At which biaxial strain in the (11-20) plane does the in-plane stress of NaLiNb2O6 (R3) reach 1.27 GPa, within 0.30 GPa? We answer this with calculations using PBE in Quantum ESPRESSO. We can only run the calculations at the following settings: -1.6, -0.8, +0.8 and +1.6 %. Values in between are not available.

The first run, at +1.6 %, gives 2.44 GPa. The current result is too high. We can use what we know, namely that more stretching needs more tensile stress, to pick -0.8 % as the next setting. It gives -1.54 GPa. Following a straight line through the last two runs, the target should be at about +0.89 %. So we try +0.8 %, the nearest available setting, and get 1.34 GPa. This falls within the tolerance, so the search is finished.

The table below lists every run described above, in the order in which it was made.

| strain (%) | in-plane stress (GPa) |
|---|---|
| 1.6 | 2.44 |
| -0.8 | -1.54 |
| 0.8 | 1.34 |